### Finding a crystal with a chosen Fermi velocity among crystals of space group R3m

We look for a Fermi velocity of 10.4 ×10⁵ m/s, within 0.3 ×10⁵ m/s, among 12 crystals of space group R3m. The candidates are calculated one after the other with r2SCAN+SOC, run in the unnamed code. The atomic positions and cell shapes had already been relaxed with r2SCAN. The present calculations start from those structures. The mean atomic mass is already known for every candidate. It is listed below.

| candidate | mean atomic mass (u) |
|---|---|
| AgAuSn | 141.2 |
| TiMoC | 51.9 |
| InAgSn | 113.8 |
| TiWCN | 64.4 |
| CuAgSn | 96.7 |
| GaAgSn | 98.8 |
| TiTaC | 80.3 |
| TiNbC | 50.9 |
| In2AsN | 79.6 |
| HfNbC | 94.5 |
| ZrNbC | 65.4 |
| NbAlC | 44.0 |

Among crystals of space group R3m, a higher mean atomic mass has mostly gone with a higher Fermi velocity in earlier results. This helps us decide which candidate to try.

1. First in line is CuAgSn. The calculated Fermi velocity is 9.7 ×10⁵ m/s.
2. The value is below the target. We therefore choose GaAgSn, which has a higher mean atomic mass of 98.8 u, and obtain 10.7 ×10⁵ m/s.

This is within the tolerance of the target, so this crystal is the one we were looking for.